The thickness of a film with (010) faces at which Ba3P4 (Fdd2) reaches a chosen ionisation energy

For Ba3P4 (Fdd2), the aim was to find the thickness of a film with (010) faces at which the ionisation energy reaches 2.836 eV, to within 0.004 eV. The calculations were made with PBE in the unnamed plane-wave code. The calculations can only be carried out at 4.6, 9.2, 13.8 and 18.3 Å, so the answer is limited to these settings.

A first run at 9.2 Å gave a value of 2.762 eV. Since the value was too low and the direction was not yet known, I made a second run at 18.3 Å, obtaining 2.844 eV.

As the runs at 9.2 Å and 18.3 Å lie on either side of the target, the next run was at 13.8 Å, between them, giving 2.835 eV. As this is within the tolerance, no further runs were needed. The search took three runs in total.